## Selecting from crystals of space group Im-3m by volume per atom

Calculations with PBE in VASP are run on 11 crystals of space group Im-3m in turn. The aim is a volume per atom of 19.66 Å³. The tolerance is 0.80 Å³. The table below gives the known mean atomic mass of each candidate.

| candidate | mean atomic mass (u) |
|---|---|
| WSi4 | 59 |
| W6C | 159 |
| C4N | 12 |
| Sb | 122 |
| W4Ge | 162 |
| Si3Sn | 51 |
| Al4Ir | 60 |
| Lu3Au | 180 |
| WGe4 | 95 |
| WC4 | 46 |
| NbI7 | 123 |

Earlier results cover crystals of space group Im-3m. They show that a higher mean atomic mass mostly comes with a larger volume per atom. The workflow uses this to pick candidates.

The first calculation is for WC4. The volume per atom is 11.20 Å³. The value falls short of the target. A crystal with a higher mean atomic mass is chosen next: Sb, at 122 u. It gives 35.17 Å³. The linear estimate through the last two points is a mean atomic mass of about 73 u. No remaining candidate matches it exactly. Al4Ir is nearest, at 60 u, and gives 19.19 Å³. The sought crystal has been found. No further candidates are checked.